The aim is to find the pressure at which CdI2 (CdI2 type) has a band gap of 2.26 eV, within 0.03 eV. The band gap is calculated with PBEsol in the unnamed plane-wave code. Runs are possible only at the following settings: -1, 0, 0.3, 0.7, 1.5, 3, 5, 7.5 and 10 GPa.

A first calculation at 0 GPa gives 2.17 eV. Below target. To find the direction, the next run is made at 0.3 GPa, which gives 2.15 eV. The last two runs define a straight line that meets the target at about −1.35 GPa. At −1 GPa, the nearest setting available, the result is 2.25 eV. The value is within the tolerance. The search ends.